The aim is to find the share of P replaced by Sb at which the mean nearest-neighbour distance of Al2AsP (R3m) reaches 2.48 Å, within 0.01 Å. Calculations with PBE in VASP are used to answer this. Calculations are available only at the settings 0, 33.3, 66.7 and 100 %.

Starting at 0 %, the calculation produces 2.41 Å.
The result of the first run, made at an end of the range, is too low. Only settings on one side are left, and 66.7 % comes next, giving 2.48 Å.
The target is met at 66.7 %, where the calculation gives 2.48 Å. This took two runs.